For Hf3Se2S4 (C2/m), the goal is a density of 5.7 g/cm³ within 0.1 g/cm³, and the share of Hf replaced by Zr that gives it is sought through r2SCAN+D3(BJ) calculations in the unnamed code. Runs are possible at 0, 33.3, 66.7 and 100 % only, so the answer has to be one of these settings.

The search begins at 0 %, with a result of 6.5 g/cm³. With the first setting already at the limit of the range and its result too high, every remaining candidate lies on one side. Next in line is 66.7 %, with a result of 5.1 g/cm³.

Drawing a straight line through the last two results puts the target at about 38 %. Of the available settings, 33.3 % is nearest, and it gives 5.8 g/cm³. That result lies close enough to 5.7 g/cm³, so no further run is needed.